Using MACE-MPA-0 in MACE, we calculate the shear modulus of 11 crystals that contain aluminium one at a time until one comes to 27.01 GPa, within 3.00 GPa. Earlier calculations provide the formation energy of every candidate. We collect them in the following table.

```
candidate           formation energy (eV/atom)
Al4Ga (C2/m)                              0.01
MgAl2N2 (R-3m)                           −0.96
Al3In2As5 (Imm2)                         −0.37
AlGa3SbP3 (P3m1)                         −0.32
Al2Ga3Bi2As3 (R3m)                       −0.15
AlInO3 (R32)                             −2.36
YSc2AlN4 (P2/m)                          −1.55
AlGaIn2Sb4 (R3m)                         −0.12
AlAuS2 (R-3m)                            −0.71
Al3CoNiIr (P3m1)                         −0.72
NbAlO4 (Cmmm)                            −2.86
```

For crystals that contain aluminium, earlier results suggest that the shear modulus is mostly lower where the formation energy is higher. We let this guide the search.

The first candidate is Al2Ga3Bi2As3, and its shear modulus comes out as 19.79 GPa. The result is below the target, so we pick a crystal with a lower formation energy. Al3In2As5, at −0.37 eV/atom, gives 27.58 GPa. So Al3In2As5 is the crystal we were looking for, with 27.58 GPa, found after two runs.